The question is which of 10 gallium-doped crystals that contain oxygen has a change in volume per atom of 0.5 %, within 0.1 %. I calculated candidates one at a time using r2SCAN in the unnamed plane-wave code. The table below gives the distance to the site's neighbours of each candidate, taken from earlier calculations.

| candidate | crystal structure | defect | mean distance to neighbours (Å) |
|---|---|---|---|
| Cd2SiGeO6 | R3 | Ga-doped, cell of 40 atoms | 1.98 |
| Ca2SnO4 | Pbam | Ga-doped, cell of 56 atoms | 2.06 |
| HgReO3 | cubic perovskite | Ga-doped, cell of 40 atoms | 1.98 |
| In2CdO4 | spinel | Ga-doped, cell of 56 atoms | 2.03 |
| Ag5Pb2O6 | P-31m | Ga-doped, cell of 26 atoms | 2.03 |
| La2MgGeO6 | R-3 | Ga-doped, cell of 70 atoms | 1.96 |
| Y2Si2O7 | P2_1/m | Ga-doped, cell of 44 atoms | 1.82 |
| Mg2SiO4 | Cmc2_1 | Ga-doped, cell of 42 atoms | 1.97 |
| ZnAg2SiO4 | Pc | Ga-doped, cell of 32 atoms | 1.84 |
| LiAlO2 | P4_12_12 | Ga-doped, cell of 32 atoms | 1.84 |

The choice follows a trend seen earlier among gallium-doped crystals that contain oxygen, where a larger distance to the site's neighbours mostly goes with a smaller change in volume per atom.

For Ga-doped Y2Si2O7, the first one I calculated, the change in volume per atom is 1.0 %.

To bring the value down I chose Ga-doped ZnAg2SiO4, with a larger distance to the site's neighbours (1.84 Å). It gives 0.6 %.

Done: Ga-doped ZnAg2SiO4 gives 0.6 %, which is within tolerance, after two runs in total.